The question is at which strain along [100] under uniaxial stress the uniaxial stress of TaNb3P4 (C2) comes to 8.22 GPa, within 0.80 GPa. It is settled by LDA calculations run in SIESTA. The settings open to us are limited to -2, -1, +1 and +2 %.

A first calculation at -1 % yields -3.96 GPa. Next run: +1 %, chosen because the value is too low and more stretching needs more tensile stress. It gives 4.01 GPa. A linear estimate from the last two runs points to about +2.1 %. The closest available setting, +2 %, gives 7.78 GPa. The search ends with this run, as the result lies within the tolerance.